Using PET-OMat-S in UPET, I searched for the share of Pd replaced by Au at which Pd (fcc) has a lattice parameter a of 4.050 Å, within 0.010 Å. The available runs are at 0, 25, 50, 75 and 100 %, and computing at any other setting was not possible.

At 75 %, the first calculation comes out at 4.098 Å. Since the value is too high and a single point gives no direction, I tried 25 % next, which gives 3.994 Å. From a linear estimate through the last two runs, the target should be near 52 %. The closest available setting, 50 %, gives 4.046 Å. Close enough: the result is within tolerance, and three runs were needed in total.